Chlorine-doped crystals that contain nitrogen: finding a crystal by its substitution energy

We have 11 chlorine-doped crystals that contain nitrogen. We want one whose substitution energy is −1.54 eV, give or take 0.20 eV. Candidates are calculated one by one with SevenNet-0 in SevenNet.

Each candidate's distance to the site's neighbours is already known from earlier work. Here they are.

| candidate | crystal structure | defect | mean distance to neighbours (Å) |
|---|---|---|---|
| NbN | WC type | Cl-doped, cell of 36 atoms | 2.429 |
| Ti4CN3 | R-3m | Cl-doped, cell of 32 atoms | 2.322 |
| Li5GaTeN2 | P4/mmm | Cl-doped, cell of 36 atoms | 2.880 |
| Zr6CN3 | R3 | Cl-doped, cell of 40 atoms | 2.510 |
| Hf3TiC2N2 | P4mm | Cl-doped, cell of 32 atoms | 2.472 |
| ZrHf2NbN4 | Cmmm | Cl-doped, cell of 32 atoms | 2.495 |
| Zr2CN | R-3m | Cl-doped, cell of 28 atoms | 2.531 |
| Si2N2O | Cmc2_1 | Cl-doped, cell of 30 atoms | 2.195 |
| NbNO | P2_1/c | Cl-doped, cell of 24 atoms | 2.411 |
| ZrHf3C3N | R3m | Cl-doped, cell of 32 atoms | 2.503 |
| Ca6Pb2SeN | Fm-3m | Cl-doped, cell of 40 atoms | 2.793 |

For chlorine-doped crystals that contain nitrogen, earlier results link distance to the site's neighbours and substitution energy. Where the distance to the site's neighbours is larger, the substitution energy is mostly lower. That steers the search. Our first choice is Cl-doped Hf3TiC2N2. The calculation gives 2.20 eV. The result is above the target. We move to Cl-doped Li5GaTeN2, with a larger distance to the site's neighbours of 2.880 Å. Its result is −1.58 eV. The search ends here. This crystal is the one.